# Finding the biaxial strain in the (0001) plane at which Mg2HfGeO6 (R3) reaches a target volume per atom

Find the biaxial strain in the (0001) plane at which Mg2HfGeO6 (R3) has a volume per atom of 11.03 Å³, within 0.02 Å³. The runs use PBE in GPAW 26.7.0. Only the settings 0, +0.75, +1.5 and +2.25 % can be used for runs.

We begin at +2.25 % and obtain 11.25 Å³. Because stretching a crystal usually gives it more volume, a result that is too high calls for +0.75 % next. It gives 11.02 Å³.

The result meets the target 11.03 Å³ within the tolerance, so no further run is needed. Between the runs, an interpolation puts exactly 11.03 Å³ at about +0.815 %.